# The share of N replaced by P at which Li2CN2 (I4/mmm) reaches a target mean nearest-neighbour distance

This section records a search for the share of N replaced by P that brings the mean nearest-neighbour distance of Li2CN2 (I4/mmm) to 1.612 Å, with a tolerance of 0.020 Å. All runs use PET-OMat-S in UPET. Calculations are available only at the following settings: 0, 25, 50, 75 and 100 %.

A first calculation at 50 % gives 1.766 Å. The value is too high. As a single run gives no direction, a second is made at 0 %, giving 1.573 Å. Since the target falls between the values at 0 % and 50 %, 25 % is tried next. It gives 1.614 Å. That is close enough to 1.612 Å, and no further runs are made. In total three runs were needed. An interpolation between the runs places exactly 1.612 Å at about 23.8 %.